This search sought the strain along [001] under uniaxial stress giving GaAlN2 (P4/mmm) a minimum direct gap of 1.779 eV, within 0.010 eV. All runs used PW91 with PySCF. Before these calculations, the structures were relaxed with PBE. Runs were possible only at -3, -2, -1 and 0 %.

The search started at −2 %, which gave 1.840 eV.

The value was above the target. With a single run the direction was unknown, so a second run followed at 0 %, giving 1.971 eV.

From a straight line through the last two points, the target lay at about −2.9 %. A run at the nearest available setting, −3 %, returned 1.773 eV.

The result fell inside the tolerance, so no further runs were made. The search took three runs.